Searching crystals of space group R3m that contain sulfur for a given band gap

Question: which of 15 crystals of space group R3m that contain sulfur has a band gap of 0.280 eV, within 0.070 eV? We calculate the band gap with LDA in FLEUR MaX-R8.1, one candidate at a time. The geometries come from an earlier relaxation with PBEsol, not from the method used for the values.

For each candidate we already have the mean atomic mass:

```
candidate  mean atomic mass (u)
ZnHgS2                     82.5
ZnBeS2                     34.6
NbCu3Se3S                  69.1
Hg4SnTeS4                 117.7
Sb2CS                      71.9
In2CS                      68.4
NbCu3SeS3                  57.3
BeCdSeS                    58.1
MgCdSeS                    61.9
MnHgSeS                    91.6
Zn3CdSeS3                  60.5
CdZnS2                     60.5
CdHgSeS                   106.0
CdHgTeS                   118.2
CrAgS2                     56.0
```

Earlier results for crystals of space group R3m that contain sulfur show that those with a higher mean atomic mass mostly have a smaller band gap. That guides the choice here.

We start with CdHgTeS, which gives 0.000 eV.

Too low. So next a crystal with a lower mean atomic mass: CdHgSeS, whose mean atomic mass is 106.0 u. It gives 0.000 eV.

Too low, so we go to a lower mean atomic mass: MnHgSeS (91.6 u), which gives 0.000 eV.

The value falls short. A lower mean atomic mass should help, so ZnHgS2, at 82.5 u. It gives 0.235 eV.

This crystal meets the condition, and the search ends here.